Which of the films with (110) faces has the wanted ionisation energy

The question was which of 10 films with (110) faces reaches an ionisation energy of 6.732 eV within 0.100 eV, and we answered it by calculating one candidate at a time with PBE in CP2K 2026.2. The crystal structures had been relaxed beforehand with PBEsol.

Earlier calculations give the band gap of each candidate, listed below.

| candidate | crystal structure | film | band gap (eV) |
|---|---|---|---|
| Mg3ZnO4(110) | P4/mmm | 10.6 Å | 2.43 |
| HfNiSi(110) | half-Heusler | 4.0 Å | 0.20 |
| Sc2Si2O7(110) | C2/m | 10.2 Å | 4.19 |
| CdTe(110) | zinc blende | 6.9 Å | 1.70 |
| GeSe2(110) | I-42d | 14.3 Å | 1.34 |
| SiS2(110) | I-42d | 13.6 Å | 2.45 |
| CaV2O6(110) | C2/m | 10.3 Å | 2.56 |
| Mg2P2O7(110) | C2/m | 10.0 Å | 4.87 |
| ScAlN2(110) | P4/mmm | 6.4 Å | 1.32 |
| ZrHfO4(110) | I4_1/a | 5.4 Å | 2.93 |

The choice is guided by earlier results for films with (110) faces, in which a larger band gap mostly came with a higher ionisation energy.

For CaV2O6(110), the first candidate, the ionisation energy is 7.366 eV. The value is above the target, and the next candidate therefore has a smaller band gap. For Mg3ZnO4(110), with 2.43 eV, the result is 4.834 eV. As this falls short of the target, we moved to SiS2(110), a crystal with a larger band gap (2.45 eV), which gives 6.734 eV. The target, 6.732 eV, is thus matched within the tolerance, and the search ends with this crystal after three runs.